This entry records a search for the biaxial strain in the (001) plane that brings the volume per atom of TaC (rock salt) to 11.075 Å³, with a tolerance of 0.030 Å³. Each run uses PBE in CP2K 2026.2. Runs can be carried out at -3, -2, -1 and 0 %, and nowhere in between.

The first run, at −3 %, gives 10.529 Å³.

At this stage the result is too low. It is known that stretching a crystal usually gives it more volume, so the search moved to −1 %, which gave 10.900 Å³.

A linear estimate from the last two runs puts the target at roughly −0.1 %. The closest setting available is 0 %, and it gives 11.092 Å³.

That is close enough to the target of 11.075 Å³, and the search stops after three runs.